I search 17 crystals of three elements for a mean nearest-neighbour distance of 2.423 Å, allowing 0.030 Å. One candidate at a time, I compute the mean nearest-neighbour distance with PBE in VASP 6.6.1. Below is the mean atomic mass of every candidate, known before the search.

```
candidate,structure,mean atomic mass (u)
ZnCd3O4,Pm-3m,58.33
Li2CrO3,C2/c,18.98
TiFe2Sn,Heusler,69.57
Hf4AlGa,P4/mcc,135.11
ZnPtAs2,R3m,102.58
Li4ICl3,R-3m,32.63
TaNbN2,Amm2,75.47
Ge2Sn5C3,Imm2,77.48
MnNiCl4,Cmmm,42.57
CuSO4,I-4,26.60
NiCuSn3,P3m1,95.67
ZnCdO2,P3m1,52.45
LuScO3,Pnma,53.58
GaInN2,P-6m2,53.14
Zn3Te2Se,I-4m2,88.39
RuOsAs4,P2/m,98.50
Cu3CS,Amm2,46.94
```

In earlier results for crystals of three elements, the mean nearest-neighbour distance is mostly larger when the mean atomic mass is higher. This tells me which candidate to try.

For Li2CrO3, my first candidate, I obtain 1.851 Å. The result is below the target. Next I try TaNbN2, whose mean atomic mass is higher (75.47 u), and obtain 2.205 Å. The straight line through the last two results crosses the target at a mean atomic mass of about 110.26 u. I therefore calculate ZnPtAs2 (102.58 u), which gives 2.427 Å. This crystal meets the requirement, and the search ends.